**Searching films with (100) faces for a target electron affinity**

The search covers 8 films with (100) faces. The goal is an electron affinity within 0.10 eV of 6.36 eV, computed with rev-vdW-DF2 in VASP for one candidate after another. All structures were taken from an earlier relaxation with PBE. Earlier calculations give the band gap of each candidate:

```
candidate	crystal structure	film	band gap (eV)
In2SbAs(100)	Pmn2_1	6.8 Å	0.40
ZrHfO4(100)	Pmmn	7.2 Å	3.54
TiSnO4(100)	Cmmm	10.0 Å	0.93
TiO2(100)	C2/m	11.8 Å	2.76
HfO2(100)	P4_2/nmc	10.8 Å	3.63
NbCuO3(100)	C2/m	10.2 Å	1.39
BaBrCl(100)	P4/nmm	7.4 Å	4.53
SnSiO4(100)	Pmn2_1	9.0 Å	0.28
```

Earlier results for films with (100) faces show that those with a larger band gap mostly have a smaller electron affinity. This guides the choice.

For NbCuO3(100), the first candidate, the calculated electron affinity is 4.39 eV. The result lies below the target. A crystal with a smaller band gap comes next, SnSiO4(100) (0.28 eV), and gives 6.30 eV. With this result, the crystal fits the target of 6.36 eV, and no further candidates are needed. The search took two runs.